The density of Ti3Nb3Al2C4 (P3m1) should come to 5.73 g/cm³, within 0.01 g/cm³. The question is which strain along [11-20] under uniaxial stress achieves this, and PBEsol calculations in Quantum ESPRESSO settle it. Runs were possible at a fixed set of values, namely -2, -1, 0, +1 and +2 %.

At 0 %, the first calculation yields 5.70 g/cm³. A known effect guides the next step: stretching a crystal usually lowers its density. The value so far is too low. So the search moves to -2 %. That run gives 5.77 g/cm³.

A linear estimate from the last two runs puts the target near -0.9 %. We run at -1 %, the nearest setting. The result is 5.73 g/cm³. This result is close enough to the target of 5.73 g/cm³. The search is over after three runs.